To find the biaxial strain in the (0001) plane that brings the band gap of GaInP2 (P3m1) to 0.794 eV within 0.010 eV, a series of PBE calculations was run in FLEUR. The crystal structures had previously been relaxed with PBEsol. Calculations are, however, available only at -1.6, -0.8, 0, +0.8 and +1.6 %, so the answer must be drawn from these settings alone.

At 0 %, the calculation yields 0.690 eV. The value falls short of the target. Since one run alone does not reveal the direction of change, a further calculation is performed at -1.6 %, yielding 0.788 eV. The search ends at -1.6 %, which gives 0.788 eV and thus meets the target of 0.794 eV. It required two runs.